### Data on GaInSb2 (R3m): pressure and the resulting volume per atom

This section records a search for the pressure that brings the volume per atom of GaInSb2 (R3m) to 30.638 Å³, with a tolerance of 0.200 Å³. All runs use MACE-MPA-0 in MACE 0.3.16. Calculations are available only at the following settings: 0, 2, 4 and 8 GPa.

At 2 GPa, the first run yields 31.629 Å³. It is known that pressure lowers the volume per atom. With the current value too high, the next run therefore uses 8 GPa and returns 28.755 Å³. A straight line through the last two runs reaches the target at about 4.1 GPa. The nearest available setting is 4 GPa, which gives 30.514 Å³. This is within the tolerance, and the search ends after three runs.